We want to find which of 12 bromine-doped crystals that contain selenium has a maximum gap near the Fermi level of 0.77 eV, within 0.06 eV. We calculate the maximum gap near the Fermi level for one candidate at a time with PBE in VASP. Each candidate's distance to the site's neighbours is known from earlier calculations. The values are as follows.

| candidate | crystal structure | defect | mean distance to neighbours (Å) |
|---|---|---|---|
| Al2SeS | – | Br-doped, sheet, cell of 36 atoms | 2.6259 |
| Li4PbSe2I2 | P4/mmm | Br-doped, cell of 36 atoms | 2.9485 |
| Zn3Cd2SeS4 | R3m | Br-doped, cell of 30 atoms | 2.7545 |
| Cd6Te2SeS3 | P31m | Br-doped, cell of 36 atoms | 3.0071 |
| Be4Se3S | P-43m | Br-doped, cell of 32 atoms | 2.4869 |
| HfSeS | R3m | Br-doped, cell of 24 atoms | 2.8081 |
| Sc4Te2Se3S | – | Br-doped, sheet, cell of 20 atoms | 2.7746 |
| Zn3Se2S | P3m1 | Br-doped, cell of 24 atoms | 2.7059 |
| MgCd2Se2S | Imm2 | Br-doped, −1.2% biaxial strain in the (001) plane, cell of 30 atoms | 2.8766 |
| MgZnSe2 | P3m1 | Br-doped, cell of 36 atoms | 2.8042 |
| Bi2SeO2 | I4/mmm | Br-doped, cell of 25 atoms | 3.6197 |
| MgZnSeS | Pmm2 | Br-doped, cell of 32 atoms | 2.7862 |

Among bromine-doped crystals that contain selenium, a larger distance to the site's neighbours mostly goes with a smaller maximum gap near the Fermi level, according to earlier results. This guides which candidate I pick next. Our first calculation treats Br-doped HfSeS and gives a maximum gap near the Fermi level of 0.41 eV. Because the result is too low, we move to a smaller distance to the site's neighbours and choose Br-doped Al2SeS (2.6259 Å). Its result is 1.85 eV. From a linear estimate based on the last two results, we expect the target near a distance to the site's neighbours of 2.7626 Å. The nearest remaining candidate is Br-doped Zn3Cd2SeS4, at 2.7545 Å, which yields 0.49 eV. A straight line through the last two results places the target at a distance to the site's neighbours of about 2.7280 Å. Of the remaining candidates, Br-doped Zn3Se2S comes closest (2.7059 Å), and it gives 1.18 eV. The search toward the target of 0.77 eV ends without a match. Based on the results and the rule I follow, the distance to the site's neighbours should lie between 2.7059 Å and 2.7545 Å, but none of the candidates I have not yet tried falls there. The closest value belongs to Br-doped Zn3Cd2SeS4: 0.49 eV.